Using VASP with G0W0+BSE, we search for the pressure giving Cl (Cmce) a refractive index at 589 nm with excitons of 2.080, within 0.020. Structural relaxation was done separately, with HSE06+D3. Only the settings 0, 1.5, 3 and 6 GPa are available for runs.

The first run, at 0 GPa, gives 1.603. Since the opening run used a limiting setting and its value was too low, only one side is left to try. Running 1.5 GPa next gives 1.793. Next, a linear estimate: about 3.8 GPa. The nearest available setting is 3 GPa, and it gives 1.905. The linear estimate from the last two runs is about 5.3 GPa. At 6 GPa, the nearest setting available, the result is 2.077. This lies within the tolerance of the target, so the search ends after four runs.

Below is every run from this study, in chronological order.

| pressure (GPa) | refractive index at 589 nm, with excitons |
|---|---|
| 0 | 1.603 |
| 1.5 | 1.793 |
| 3 | 1.905 |
| 6 | 2.077 |